Problem: find a crystal among 13 point defects in crystals that contain titanium with a maximum gap near the Fermi level of 1.8 eV, within 0.1 eV. Method: calculate the maximum gap near the Fermi level with PBEsol in GPAW, candidate by candidate.

The table below lists the distance to the site's neighbours of every candidate, taken from earlier calculations.

```
candidate    crystal structure                      defect  mean distance to neighbours (Å)
ZrHfTiGeO8                  Pm                     12.5% N                            2.068
TiSeS                        –             14.3% Fe, sheet                            2.363
LuScTi2O7                   C2                       25% V                            1.810
Ti4Pt4SiGe3               Amm2  Hf-doped, cell of 24 atoms                            2.605
BaSrTi2O6                 Amm2                     16.7% F                            2.132
TiSn4S10                     –               10% Cl, sheet                            2.647
TiC                zinc blende   N-doped, cell of 32 atoms                            2.000
TiSi2O6                   C222  Ta-doped, cell of 36 atoms                            1.902
Mg3Ti2O7                Cmc2_1                       25% V                            1.933
TiGeN2O                     Cm                     8.33% C                            2.051
KTiCuN2                  P-4m2                    16.7% Sr                            2.760
TiO2                  P4_2/mnm  Si-doped, cell of 24 atoms                            1.828
HfTiPb2O6                 Pmm2                     8.33% F                            2.075
```

In point defects in crystals that contain titanium, as earlier results show, the maximum gap near the Fermi level is mostly smaller where the distance to the site's neighbours is larger. This points to which candidate to take.

For the first candidate, ZrHfTiGeO8 with 12.5% N, the calculation gives 0.8 eV. The result is below the target. We therefore turn to a crystal with a smaller distance to the site's neighbours, namely LuScTi2O7 with 25% V (1.810 Å), and obtain 2.7 eV. The linear estimate from the last two results is a distance to the site's neighbours of about 1.932 Å. Of the crystals left, Mg3Ti2O7 with 25% V, at 1.933 Å, is nearest, and it gives 1.7 eV. No further crystals need to be checked, since this one is within the tolerance of the target.